Search of crystals of space group R-3m for a wanted formation energy

The question was which of 13 crystals of space group R-3m has a formation energy of -0.295 eV/atom, within 0.060 eV/atom. The formation energy was calculated with PBE in GPAW 26.7.0, for one candidate at a time. The candidates are listed below together with their mean atomic mass, known from before.

```
candidate    mean atomic mass (u)
AlCuTe2                      86.4
GeSn3Bi4O14                  67.7
Cd6AgAu                     122.4
SrAg4Sb2                    108.9
TaV2B6                       38.6
KLaTe2                      108.3
InPb                        161.0
LaAgO2                       69.7
Li4InAuSn2                   72.1
Y2AlAg5                      93.0
Nb2MoB6                      38.5
LaCeH6                       35.6
Lu2Zn17                      76.9
```

The candidates were chosen with the help of earlier results for crystals of space group R-3m, in which a higher mean atomic mass mostly goes together with a higher formation energy. The first calculation was done for InPb and gave a formation energy of -0.001 eV/atom. The result exceeded the target, and Cd6AgAu, whose mean atomic mass was 122.4 u, was chosen for its lower mean atomic mass. It gave -0.028 eV/atom. Too high a result was obtained, and the next candidate, KLaTe2, was picked for its lower mean atomic mass of 108.3 u. Its result is -1.495 eV/atom. A linear estimate from the last two results places the target at a mean atomic mass of about 119.8 u. The nearest remaining candidate is SrAg4Sb2, at 108.9 u, which gave -0.310 eV/atom. The tolerance is met, so this is the crystal that was being looked for.